### Finding a crystal with a target maximum zone-centre phonon frequency without LO shift among crystals of space group P6_3/mmc

This section describes a search among 14 crystals of space group P6_3/mmc for a maximum zone-centre phonon frequency without LO shift of 427 cm⁻¹, within a tolerance of 30 cm⁻¹. Each candidate was calculated in turn with r2SCAN+D3(BJ)-ATM as implemented in the unnamed plane-wave code. From earlier calculations, the volume per atom of each candidate is known. We list these values here.

| candidate | volume per atom (Å³) |
|---|---|
| AlCuS2 | 18.271 |
| TaS2 | 19.766 |
| AlCuO2 | 9.823 |
| LiO | 7.837 |
| CuScO2 | 12.612 |
| InSe | 29.866 |
| WS2 | 18.206 |
| LiScO2 | 12.371 |
| MoS2 | 18.147 |
| InTe | 36.330 |
| ScAuO2 | 13.696 |
| LiNbO2 | 9.426 |
| InS | 26.650 |
| RbScO2 | 16.331 |

Among crystals of space group P6_3/mmc, a larger volume per atom mostly goes with a lower maximum zone-centre phonon frequency without LO shift, according to earlier results. This guides which candidate to try next.

The search begins with CuScO2. Its maximum zone-centre phonon frequency without LO shift is 752 cm⁻¹. The value lies above the target. A crystal with a larger volume per atom is therefore next: InS, whose volume per atom is 26.650 Å³. It gives 295 cm⁻¹. Fitting a straight line to the last two results gives a volume per atom of about 22.595 Å³ for the target. The next candidate is TaS2 (19.766 Å³), the nearest one remaining, which gives 406 cm⁻¹. The search is complete: this is the crystal being looked for.